Target: a strain normal to the plane of 2.15 % for Cu3Ag (Cu3Au type), within 0.30 %. The biaxial strain in the (001) plane is varied in PBEsol runs with VASP 6.6.1. We can run at -2, -1, +1 and +2 % only.

Starting at +2 % gives -2.75 %.

Because a crystal that is stretched in a plane usually gets thinner across it, a value that is too low points to -1 % as the next setting. It gives 1.25 %.

A straight line through the two latest runs hits the target at about -1.7 %. At -2 %, the nearest available setting, the result is 2.65 %.

Between the neighbouring settings -2 % and -1 % the result crosses the target 2.15 %, yet both miss the tolerance. -2 % is the closest, at 2.65 %, and a straight line between the two results meets the target at roughly -1.6 %.